Calculations with MACE-MPA-0 in MACE 0.3.16 were used to find the biaxial strain in the (0001) plane at which the density of LiNbO3 (R3c) came to 4.44 g/cm³, to within 0.01 g/cm³. Runs were available for -1.5, -0.75, 0, +0.75 and +1.5 %, and only for these.

The first run, at 0 %, gave 4.39 g/cm³.

The value so far was too low. Because stretching a crystal usually lowers its density, the next run used -0.75 %, which gave 4.44 g/cm³. This lay close enough to 4.44 g/cm³, and the search was ended after two runs.